Among 8 films that contain tellurium, one with an ionisation energy of 4.875 eV (tolerance 0.040 eV) is sought. Candidates are calculated one by one using r2SCAN+D4 in VASP. The crystal structures were relaxed with PBEsol beforehand.

Starting point: band gap per candidate, from earlier calculations.

```
candidate	crystal structure	film	band gap (eV)
HgTe(10-10)	wurtzite	12.0 Å	0.64
LiTeH(110)	Pmc2_1	7.4 Å	3.11
MgZnTe2(11-20)	R3m	8.8 Å	2.67
CdTe(11-20)	wurtzite	9.2 Å	2.17
Ag2Te(010)	P2_1/c	8.8 Å	0.16
SrTe(110)	rock salt	18.7 Å	1.77
BiSb3Te4Se2(010)	Cm	8.4 Å	0.92
TeO2(101)	P4_32_12	8.1 Å	2.66
```

Earlier results for films that contain tellurium show that those with a larger band gap mostly have a higher ionisation energy. This guides the choice of candidates. CdTe(11-20) is calculated first and gives 5.645 eV. The result is too high. HgTe(10-10), with a smaller band gap (0.64 eV), follows and gives 5.014 eV. A straight line through the two latest points meets the target near a band gap of 0.30 eV, so Ag2Te(010) (0.16 eV) is chosen. Result: 4.877 eV. The search ends here with this crystal. Total: three runs.